## Finding the strain along [1-100] under uniaxial stress that gives TaNb4VN6 (P-6) a target volume per atom

At which strain along [1-100] under uniaxial stress does the volume per atom of TaNb4VN6 (P-6) come to 11.034 Å³, within 0.008 Å³? Calculations with r2SCAN in VASP answer the question. Runs exist only at the following settings: -1, 0, +1 and +2 %.

The first run, at 0 %, gives 11.091 Å³. The value so far is too high. Since stretching a crystal usually gives it more volume, the search moves to -1 %, which gives 11.037 Å³. That matches the target of 11.034 Å³ within the tolerance, and the search ends after two runs.